This search fixes the biaxial strain in the (100) plane for which TiNbN2 (P4/mmm) reaches a mean nearest-neighbour distance of 2.1525 Å, give or take 0.0010 Å. Calculations: PBEsol, GPAW 26.7.0. The only settings we can calculate are -2, -1, 0, +1 and +2 %.

Starting point 0 %. Result: 2.1483 Å. The current value is too low. Because stretching a crystal usually moves its atoms apart, the search continues with +2 % and gets 2.1560 Å. The linear estimate from the last two runs points to +1.1 %. We run at +1 %, the closest setting we have, and get 2.1519 Å. This meets the target of 2.1525 Å, so no further runs are needed.